The search covers 14 crystals of space group P3m1 that contain oxygen, looking for a density of 6.36 g/cm³ within 0.20 g/cm³, and each candidate is calculated individually with PBEsol in VASP. Below are the candidates together with their mean atomic mass, which is known already.

| candidate | mean atomic mass (u) |
|---|---|
| ScInO3 | 41.6 |
| ZrHfCO | 74.4 |
| Mg3Zn4CdO8 | 35.9 |
| GdScO3 | 50.0 |
| MgMnCdO3 | 39.9 |
| ZrHfRuPb3O9 | 75.8 |
| WSi2GeO8 | 36.7 |
| SiPbCO | 65.8 |
| LuGaO3 | 58.5 |
| YbSiCO | 57.3 |
| La3LuO6 | 68.8 |
| Cd2H2BrClO2 | 46.8 |
| InCdCuO3 | 56.5 |
| SrCeO3 | 55.1 |

In earlier results for crystals of space group P3m1 that contain oxygen, those with a higher mean atomic mass have mostly had a higher density as well, and this guides the choice here. The search begins with SrCeO3, for which the density is 6.09 g/cm³. The value falls short, so the next choice is YbSiCO, whose mean atomic mass of 57.3 u is higher. Its result is 6.39 g/cm³. That matches the target of 6.36 g/cm³, and the search ends after two runs.